Our target is an elastic constant C13 of 35 GPa, within 7 GPa, among 13 crystals that contain carbon. The elastic constant C13 is calculated one crystal at a time with PET-MAD-S 1.6 in UPET.

For reference, these are the formation energies of the candidates from earlier calculations.

| candidate | formation energy (eV/atom) |
|---|---|
| Ta6CN2 (P312) | -0.95 |
| Al2W4CN (P-3m1) | -0.04 |
| Hf3Al2WC2 (P3m1) | -0.61 |
| VWCN (P3m1) | -0.44 |
| Nb3CN2 (P-3m1) | -1.00 |
| TaV2Si3C6 (P3m1) | -0.15 |
| Ti4WC2N3 (R3m) | -1.31 |
| TiMoC (I-4m2) | -0.48 |
| Ti2VC2N (I4mm) | -1.21 |
| ZrSi4C5 (P3m1) | -0.18 |
| HfSi2SnC2 (P3m1) | 0.11 |
| GePb3C2 (P3m1) | 1.14 |
| Si7C3 (R3m) | 0.19 |

Earlier results give a guide for crystals that contain carbon: when the formation energy is higher, the elastic constant C13 is mostly lower.

Starting with Ta6CN2, we get 194 GPa. Too high, so we move to a higher formation energy and try Si7C3 (0.19 eV/atom), which gives 99 GPa. Drawing a straight line through the two latest results, we expect the target near a formation energy of 0.96 eV/atom. We take GePb3C2 (1.14 eV/atom) and get 40 GPa. That is within the tolerance, so the search is over.